### Tuning the density of Sn2SeS3 (P3m1) through the pressure

At which pressure does Sn2SeS3 (P3m1) attain a density of 5.2 g/cm³ within 0.1 g/cm³? I address this question with MACE-MPA-0+D3(BJ) in MACE. For this question I was limited to 0, 1, 2 and 4 GPa.

I start at 0 GPa and obtain 4.9 g/cm³.

At this point my result was too low. It is known that pressure raises the density, so the next setting I chose was 1 GPa, and it yielded 5.0 g/cm³.

The last step went in the right direction but not far enough, so I continue to 2 GPa. This gives 5.2 g/cm³.

The run at 2 GPa gives 5.2 g/cm³ and thus meets the target. In total, I needed three runs.